## Matching a required elastic constant C12 across crystals that contain copper

To determine which of 12 crystals that contain copper has an elastic constant C12 of 75.2 GPa (tolerance 4.0 GPa), successive PET-OMat-S calculations were performed in UPET, one candidate at a time. Prior calculations have established the formation energy of all the candidates, and we summarise them as follows.

```
candidate     structure  formation energy (eV/atom)
CoCuAgMo          F-43m                      0.4149
InCu2Sb          P4/mmm                      0.2223
Ni2Cu3Pd4Sn3       P3m1                     −0.2305
TiCuMo           P4/nmm                     −0.1650
NiCuIrRu          F-43m                      0.2801
Cu2IBr              R3m                     −0.2884
ZnNiCuAu          F-43m                     −0.0703
Cu2Ir            I4/mmm                      0.1446
NbAlCuRh           P4mm                     −0.4394
Co2Ni3Cu3         P-4m2                      0.0866
Mg2InCuS4         I-42m                     −0.9465
BeCuS2            P-4m2                     −0.5824
```

For crystals that contain copper, previous calculations indicate that those with a higher formation energy mostly also have a higher elastic constant C12, and the next candidate was chosen on this basis.

The search started with ZnNiCuAu, yielding 147.2 GPa. With the result above the target, the search moved to NbAlCuRh, whose formation energy is lower at −0.4394 eV/atom, and obtained 95.3 GPa. Linear estimation from the two most recent results points to a formation energy of about −0.5823 eV/atom. Among the remaining crystals, BeCuS2, with −0.5824 eV/atom, is closest and gave 46.9 GPa. On the basis of the results obtained so far and the rule that guided the search, the sought crystal should have a formation energy between −0.5824 eV/atom and −0.4394 eV/atom. None of the untried candidates falls within this range. The closest value found was that of NbAlCuRh, at 95.3 GPa.